# Screening of crystals that contain lead for a target band gap

To identify which of 8 crystals that contain lead reaches a band gap of 1.7 eV within 0.1 eV, the band gap is calculated candidate by candidate with PBE as implemented in GPAW 26.7.0.

As a starting point, the formation energy of each candidate, as determined in earlier calculations, is shown below.

| candidate | formation energy (eV/atom) |
|---|---|
| SnPb3TeSe3 (Cm) | -0.470 |
| PbAs2S4 (Pnma) | -0.237 |
| BaTi2PbO6 (Imm2) | -2.672 |
| Ge3Sn5Pb2 (Cm) | 0.098 |
| Cs2CdPbBr3Cl3 (Cmmm) | -1.446 |
| Si5Sn2Pb (Cmm2) | 0.229 |
| ZrPb3F10 (Pmmm) | -2.753 |
| HgSnPb4S6 (P-3m1) | -0.431 |

The choice of candidates was guided by earlier results for crystals that contain lead, according to which those with a higher formation energy mostly show a smaller band gap.

Calculation of PbAs2S4 as the first candidate yields 0.8 eV. The value is too low, and Cs2CdPbBr3Cl3, having a lower formation energy of -1.446 eV/atom, is therefore examined. It gives 1.7 eV. The target of 1.7 eV is reached within the tolerance, and the search was completed after two runs with this crystal.